Among 14 crystals that contain lithium, we look for one with a band gap of 4.82 eV, within 0.20 eV, calculating the band gap with PBEsol in FLEUR for one candidate at a time. Before the calculations reported here, each structure was relaxed with HSE06. The table below gives the mean atomic mass of each candidate, which is known beforehand.

```
candidate            mean atomic mass (u)
LiBS2 (I-42d)                       20.47
LiInSe2 (R-3m)                      69.93
Li2O (antifluorite)                  9.96
LiNbN2 (R-3m)                       31.96
Li2O (Pnma)                          9.96
LiAgB2S4 (I-4)                      33.08
LiAl3Ag2Te6 (P31m)                  89.10
LiScO2 (R-3m)                       20.97
Li2SnTe3 (Imm2)                     85.90
LiInS2 (R-3m)                       46.47
Li6I3N (P-3m1)                      43.63
Li4BrN (R-3m)                       20.28
K5Li3O4 (P-43m)                     23.36
Li9BiSb2 (Immm)                     42.91
```

In earlier results for crystals that contain lithium, candidates with a higher mean atomic mass mostly had a smaller band gap, so we let the mean atomic mass steer the search.

For LiScO2, the first candidate, we obtain 3.78 eV. The value lies below the target, so we move to Li2O (antifluorite), whose lower mean atomic mass of 9.96 u should help. It gives 4.90 eV. This is close enough to 4.82 eV to satisfy the tolerance, and we take this crystal as the result.